We are looking among 12 crystals that contain nickel for one with a density of states near the Fermi level of 0.96 states/eV per atom, give or take 0.03 states/eV per atom. Each candidate is calculated separately with revPBE in GPAW. The atoms sit where a prior PBEsol relaxation put them.

We already have the mean atomic mass of each candidate, shown below.

| candidate | mean atomic mass (u) |
|---|---|
| Ni2Cu3AgSn2 (R3m) | 82 |
| NiPt (P4/mmm) | 127 |
| Fe3CoNiPt (P4mm) | 80 |
| Na4NiPdAs4 (C2/m) | 56 |
| NiCu2Ir2Ru3 (C222) | 109 |
| MnFeNi3Pt3 (Pmm2) | 109 |
| Fe2Co3Ni3 (P-4m2) | 58 |
| LaNi2PbS6 (Fm-3m) | 66 |
| CaNi2Si (P6_3/mmc) | 46 |
| TaNi3Si3Ge (Pm) | 64 |
| NiIrRuGe (P4mm) | 106 |
| Ni2Si (P6_3/mmc) | 48 |

Earlier results for crystals that contain nickel show that those with a higher mean atomic mass mostly have a higher density of states near the Fermi level. We use this to choose the next candidate.

1. We start with Fe3CoNiPt: 0.91 states/eV per atom.
2. Too low. We move to a higher mean atomic mass and take NiIrRuGe, with 106 u, which gives 0.96 states/eV per atom.

So this crystal is the one we were looking for.